Finding the biaxial strain in the (001) plane that gives SiGe2CN4O2 (P1) a chosen minimum direct gap

The aim is to find the biaxial strain in the (001) plane giving SiGe2CN4O2 (P1) a minimum direct gap of 4.099 eV, accurate to 0.010 eV. Each run is an LDA calculation in VASP. For the structures, we used geometries relaxed with PBEsol. Any answer must be taken from the settings that can actually be run, which are -3, -2, -1 and 0 %.

At 0 %, the first value obtained is 3.862 eV. The first run used the setting at one end of the range, and its value came out too low. That leaves only the settings on one side, so -1 % is tried next. It gives 3.970 eV.

On a straight line through the two most recent points, the target would be met at about -2.2 %. The closest available setting, -2 %, gives 4.056 eV. The result moved towards the target without reaching it, so -3 %, further along, is next. It yields 4.099 eV. That meets the target: at -3 %, the value is 4.099 eV, close enough to 4.099 eV, after four runs in all.